The question was which of 12 crystals of space group I4/mmm had a density of 1.82 g/cm³, within 0.20 g/cm³. We calculated the density one candidate at a time, with PBE in VASP. The mean atomic mass was already known for every candidate. It is listed below.

\begin{tabular}{lr}
\hline
candidate & mean atomic mass (u) \\
\hline
Al2B2N & 17.92 \\
Ni3F & 48.77 \\
Na2Sr & 44.53 \\
LiTi3 & 37.64 \\
CuSn2 & 100.32 \\
CaSi2S2 & 32.07 \\
CuSi3 & 36.95 \\
BP2 & 24.25 \\
Ga2Cl & 58.30 \\
Be & 9.01 \\
Ni2Te2O & 77.72 \\
RbBr & 82.69 \\
\hline
\end{tabular}

Among crystals of space group I4/mmm, a higher mean atomic mass had mostly gone with a higher density in earlier results. We used this to choose.

The search began with Al2B2N, which gave 2.44 g/cm³. That was too high. So a crystal with a lower mean atomic mass came next: Be, with 9.01 u. It gave 1.90 g/cm³. This crystal met the target of 1.82 g/cm³. The search ended.